## Finding the pressure at which Si2GeC2 (R3m) reaches a set lattice parameter a

Target: a lattice parameter a of 2.8393 Å, within 0.0005 Å, for Si2GeC2 (R3m). Setting varied: pressure. Method: LDA in CP2K. Calculations are available only at 0, 0.5, 1 and 1.5 GPa.

The first run, at 0 GPa, gives 2.8466 Å. It is known that pressure usually shortens the lattice parameters. The value so far is too high, so the search continues with 1 GPa, which yields 2.8396 Å. That result meets the target of 2.8393 Å within the tolerance. The search stops after two runs.